### Formation energy search among crystals of space group I-4

Candidates: 11 crystals of space group I-4. Target formation energy -0.3497 eV/atom ± 0.0700 eV/atom. One calculation per candidate, PBE, GPAW.

Earlier calculations give the following volume per atom for the candidates.

```json
[
  {"candidate": "Be2SiGeAs4", "volume per atom (Å³)": 19.885},
  {"candidate": "CrAgMoBiO8", "volume per atom (Å³)": 13.472},
  {"candidate": "Hf2SiGeO8", "volume per atom (Å³)": 10.342},
  {"candidate": "ZnGa2S4", "volume per atom (Å³)": 21.801},
  {"candidate": "LiIn2AgTe4", "volume per atom (Å³)": 34.368},
  {"candidate": "SnSiO4", "volume per atom (Å³)": 18.457},
  {"candidate": "LiGe2BiP4", "volume per atom (Å³)": 23.603},
  {"candidate": "MgCdGe2As4", "volume per atom (Å³)": 25.844},
  {"candidate": "InTlCu2S4", "volume per atom (Å³)": 22.455},
  {"candidate": "GaInCdSe4", "volume per atom (Å³)": 28.293},
  {"candidate": "GaCuBSe4", "volume per atom (Å³)": 21.068}
]
```

Earlier results for crystals of space group I-4 show that a larger volume per atom mostly goes with a higher formation energy. This guides the choice of candidates here.

The first candidate, ZnGa2S4, gives -0.7393 eV/atom. This is too low, so the next candidate has a larger volume per atom: MgCdGe2As4, with 25.844 Å³. It gives -0.1866 eV/atom. Linear estimate puts the volume per atom at about 24.651 Å³, so LiGe2BiP4 (23.603 Å³) is next. It gives -0.0519 eV/atom. Away from the target with LiGe2BiP4, contrary to what volume per atom suggested. Continuing the search. Since the result is above the target, a crystal with a smaller volume per atom is chosen next. This is InTlCu2S4, whose volume per atom is 22.455 Å³, and its result is -0.3728 eV/atom. That meets the target of -0.3497 eV/atom, so this crystal is the one looked for. Stopped after four runs.